### Adjustment of biaxial strain in the (100) plane to reach the required volume per atom of Si2Ge3C7 (Cm)

For Si2Ge3C7 (Cm), the biaxial strain in the (100) plane was sought at which the volume per atom equalled 11.131 Å³ to within 0.040 Å³. All runs used PET-MAD-S 1.6 in UPET 0.3.1. Only the settings -1.2, 0, +1.2 and +2.4 % were available for runs.

The search started at +2.4 %, which gave 11.424 Å³. The last result was too high. The next setting, +1.2 %, was chosen on the side indicated by the fact that stretching a crystal usually gives it more volume. It gave 11.142 Å³. That value lay within the tolerance, and the search was closed.